### Finding the biaxial strain in the (010) plane for a target minimum direct gap in AlGa2InO6 (Cm)

At which biaxial strain in the (010) plane does the minimum direct gap of AlGa2InO6 (Cm) reach 2.113 eV, within 0.010 eV? We answer this with revPBE+D3(BJ) calculations in CP2K. Structures come from an earlier relaxation with PBE. Runs are restricted to -1, 0, +1 and +2 %, and no other settings can be requested.

A first run at 0 % yields 2.199 eV.
Too high, but one run alone gives no direction. A second run at -1 % gives 2.270 eV.
The last two runs, joined by a straight line, point to about +1.2 %. The closest setting we can use is +1 %, giving 2.119 eV.
That is close enough to the target of 2.113 eV, and no further runs are needed.